# Finding the biaxial strain in the (0001) plane that gives SiC (P6_3mc) the volume per atom we want

We now use UPET and PET-OMAD-S to find out at what biaxial strain in the (0001) plane the volume per atom of SiC (P6_3mc) comes to 10.19 Å³, allowing a tolerance of 0.03 Å³. Each calculation has to use one of the settings listed here: -1.6, -0.8, 0, +0.8 and +1.6 %.

Our first calculation is at 0 %. The result is 10.35 Å³.
With the value currently too high, we can use the fact that stretching a crystal usually gives it more volume. This points us to −1.6 %, which gives 10.06 Å³.
If we draw a straight line through the last two results, it meets the target at roughly −0.88 %. We therefore run at −0.8 %, the closest available setting, and get 10.20 Å³.
The result is close enough to the target value of 10.19 Å³, so no further runs are needed.